**Screening films with (11-20) faces that contain phosphorus by ionisation energy**

We look for a crystal among 8 films with (11-20) faces that contain phosphorus with an ionisation energy of 5.43 eV. A deviation of up to 0.07 eV is accepted. Each candidate is calculated separately with VASP at the r2SCAN level. Structure relaxation was done separately, with LDA.

Earlier calculations cover the band gap of each candidate. The values are collected in this table.

| candidate | crystal structure | film | band gap (eV) |
|---|---|---|---|
| Ga2In2As3P(11-20) | R3m | 10.2 Å | 1.06 |
| Ba2PCl(11-20) | R-3m | 11.4 Å | 1.01 |
| NaSnP(11-20) | P6_3mc | 3.8 Å | 0.84 |
| Al2AsP(11-20) | P3m1 | 3.9 Å | 2.43 |
| B3SbAsP(11-20) | P3m1 | 6.8 Å | 0.52 |
| AlGa4As3P2(11-20) | R3m | 3.9 Å | 1.99 |
| In3AsP2(11-20) | P3m1 | 8.3 Å | 1.52 |
| ZnCdPF(11-20) | P-6m2 | 8.1 Å | 1.51 |

In earlier results for films with (11-20) faces that contain phosphorus, candidates whose band gap is larger mostly have an ionisation energy that is higher. We rely on this when choosing.

We start with Ga2In2As3P(11-20). The result is 5.16 eV. This is too low. So we pick a crystal with a larger band gap: ZnCdPF(11-20), at 1.51 eV. It gives 5.32 eV. A linear estimate from the last two points suggests a band gap near 1.82 eV. The closest remaining crystal is AlGa4As3P2(11-20), at 1.99 eV. The result is 5.63 eV. The last two results suggest, by a straight line, a band gap of about 1.68 eV. Among those left, In3AsP2(11-20) is nearest with 1.52 eV. It yields 5.33 eV. The band gap range left open by the search is 1.52 eV to 1.99 eV. This range follows from the results so far and the rule used to pick candidates. There are no untried candidates inside it. The search therefore ends here, after four runs. Of the crystals tried, In3AsP2(11-20) came closest with 5.33 eV.